Here the biaxial strain in the (001) plane serves as the setting to be tuned. The goal is a mean nearest-neighbour distance of 2.0661 Å for ScInCo6N2 (P4/mmm), within 0.0020 Å, as calculated with PET-OMat-S in UPET. Only the settings -3, -2, -1 and 0 % are accessible in the calculations.

The search begins at 0 %, which gives 2.0793 Å.

It is known that stretching a crystal usually moves its atoms apart. With the current value too high, this fixes the side on which the next setting lies. The run at -1 % gave 2.0662 Å.

With this result, the target of 2.0661 Å is met within the tolerance. The search is complete.